Target density search in crystals of two elements

This search goes through 15 crystals of two elements, calculating the density of each in turn with PBE in VASP, until one reaches 1.604 g/cm³ within 0.300 g/cm³. The table below lists the mean atomic mass of each candidate, which is already known.

```
candidate     structure  mean atomic mass (u)
ZnS                 R3m                 48.72
KLi           rock salt                 23.02
Ga2C             I4/mmm                 50.49
PtAs3        Cu3Au type                104.96
NiGe3              P2_1                 69.15
Al4C                 P1                 23.99
Si3S         Cu3Au type                 29.08
V2H         cubic Laves                 34.30
Hf3Be          P6_3/mmc                136.12
Sr3Pt            I4/mmm                114.49
Li2F       antifluorite                 10.96
LaSc          CsCl type                 91.93
Cd2S                P-1                 85.63
TiC3             P6/mmm                 20.98
Ti2Cl            P6/mmm                 43.73
```

For crystals of two elements, a higher mean atomic mass has mostly gone with a higher density in earlier results. The choice is guided by that.

1. Starting with PtAs3 gives 9.753 g/cm³.
2. Above target, so the search moves to a lower mean atomic mass: TiC3 at 20.98 u gives 2.793 g/cm³.
3. That is too high, so a crystal with a lower mean atomic mass is next: Li2F, whose mean atomic mass is 10.96 u. It gives 1.420 g/cm³.

With a result matching 1.604 g/cm³, this crystal is the one looked for. It took three runs.